The task is to find the strain along [100] under uniaxial stress at which VO2 (rutile) has a transverse strain of -0.797 %, to within 0.080 %. Calculations with PBEsol, performed in VASP 6.6.1, provide the answer. Only the settings -2, -1, +1 and +2 % can be used in the calculations.

The first run, at -1 %, gives 0.392 %. It is known that a crystal that is stretched in one direction usually shrinks across it. With the present value too high, the search therefore continues with +1 %, and the result is -0.400 %. According to a straight line through the last two points, the target lies at roughly +2.0 %. At +2 %, the nearest available setting, the value is -0.817 %. This agrees with the target of -0.797 % within the tolerance, which concludes the search after three runs.